The task is to find the share of Te replaced by Se at which Ag2As2Te3S3 (Cm) has a volume per atom of 24.1 Å³, within 0.3 Å³. For this, calculations are made with PBEsol in the unnamed code. For this question, the settings at which runs can be carried out are 0, 33.3, 66.7 and 100 %, and no others.

At 33.3 %, the first run gives 23.3 Å³. The result is too low, but with only one run it is not known which way the setting should be changed. A second run is therefore made at 100 %, and 21.8 Å³ is obtained.

The last step went in the wrong direction, so the next run is made on the other side, at 0 %. It gives 24.6 Å³. The target of 24.1 Å³ lies between the results for the neighbouring settings 0 % and 33.3 %, but neither result is within the tolerance. No setting meets the target. The closest is 0 %, with 24.6 Å³. A straight line between the two results reaches the target at about 13 %.